Selecting a crystal by minimum direct gap from crystals that contain niobium

Candidates come from a set of 14 crystals that contain niobium, and PBEsol calculations in VASP give the minimum direct gap of each in turn until one reaches 3.8 eV, within 0.1 eV. Earlier calculations provide the following values of the formation energy for the candidates.

| candidate | formation energy (eV/atom) |
|---|---|
| Na2TaNbO6 (P4/m) | −2.661 |
| YNbO4 (P2/c) | −3.301 |
| Ba2NbBiO6 (Pmm2) | −2.459 |
| NbCu3Te4 (P-43m) | −0.251 |
| CsNaNb2O6 (P4/mmm) | −2.483 |
| LiNbO3 (Pnma) | −2.650 |
| SrCaNbGaO6 (I-4) | −2.814 |
| NbAlFe2 (Heusler) | −0.442 |
| NbAlO4 (P2_1/c) | −2.721 |
| Nb2GeO6 (P-3m1) | −2.240 |
| LaNbO4 (I4_1/a) | −3.258 |
| Lu2TaNbO8 (C2) | −3.280 |
| Nb2SnO6 (P-3m1) | −2.286 |
| LiNbO3 (cubic perovskite) | −2.515 |

Among crystals that contain niobium, a higher formation energy mostly goes with a smaller minimum direct gap, according to earlier results. The search uses this to choose among the candidates.

For the first candidate, LiNbO3 (cubic perovskite), the calculation yields a minimum direct gap of 2.5 eV. The result lies below the target. We move to a lower formation energy and take YNbO4 (−3.301 eV/atom), which yields 3.7 eV. This meets the target of 3.8 eV, and the search stops after two runs.